For Mn3PtIrMo3 (Pm), the aim is to find the biaxial strain in the (001) plane at which the density becomes 12.63 g/cm³, within 0.03 g/cm³. This was done with LDA, using VASP. I should say that runs are possible at 0, +1.5, +3 and +4.5 % and at nothing in between.

Starting at 0 %, the result was 13.28 g/cm³. Up to now the value is too high. It is known that stretching a crystal usually lowers its density. Following that, the search moves on to +1.5 %, where the result is 13.06 g/cm³. Drawing a straight line through the last two results puts the target at roughly +4.4 %. The closest setting I could use was +4.5 %, and it gave 12.62 g/cm³. This result is close enough to 12.63 g/cm³, so no further runs are needed. The search took three runs in total.